# Screening crystals that contain titanium for a chosen mean nearest-neighbour distance

The target is a mean nearest-neighbour distance of 2.6722 Å, within 0.0300 Å. The candidates are 11 crystals that contain titanium. Each run uses mBEEF in VASP on one candidate.

For every candidate, the mean atomic mass is already known. It is given in the table below.

```json
[
  {"candidate": "TiSiO4", "structure": "F-43m", "mean atomic mass (u)": 23},
  {"candidate": "Zr2TiTaN2", "structure": "Amm2", "mean atomic mass (u)": 73},
  {"candidate": "Ti2VC3", "structure": "P-3m1", "mean atomic mass (u)": 30},
  {"candidate": "TiGeO4", "structure": "I-4m2", "mean atomic mass (u)": 31},
  {"candidate": "HfTi5Si4", "structure": "P4/m", "mean atomic mass (u)": 53},
  {"candidate": "Ti5Si3", "structure": "P6_3/mcm", "mean atomic mass (u)": 40},
  {"candidate": "MgZrTiO5", "structure": "Cmc2_1", "mean atomic mass (u)": 30},
  {"candidate": "Ti2Ta3", "structure": "I4/mmm", "mean atomic mass (u)": 128},
  {"candidate": "Ti3MoC4", "structure": "I4/mmm", "mean atomic mass (u)": 36},
  {"candidate": "Zr2TiMoN2", "structure": "Amm2", "mean atomic mass (u)": 59},
  {"candidate": "TiRh", "structure": "P4/mmm", "mean atomic mass (u)": 75}
]
```

Among crystals that contain titanium, a higher mean atomic mass mostly goes with a larger mean nearest-neighbour distance. The search uses this to pick candidates. The first candidate is Ti5Si3. Its mean nearest-neighbour distance comes out as 2.5518 Å. This is below the target. The next crystal is HfTi5Si4, whose mean atomic mass of 53 u is higher. It gives 2.5132 Å. HfTi5Si4 does not follow the rule of thumb. Its result lies further from the target. Clearly the mean atomic mass is not the whole story, and the search continues. Since the result is too low, we chose Zr2TiTaN2, whose mean atomic mass is higher at 73 u, and obtained 2.1422 Å. Contrary to the rule of thumb, Zr2TiTaN2 moved the result away from the target. Other factors besides the mean atomic mass play a part. The search goes on from here. Since the result is below the target, I picked a crystal with a higher mean atomic mass: Ti2Ta3, at 128 u. It gives 2.7854 Å. This result is too high. A crystal with a lower mean atomic mass is therefore next. This is TiRh, with a mean atomic mass of 75 u. It gives 2.6806 Å. This is within the tolerance. This crystal is the one sought.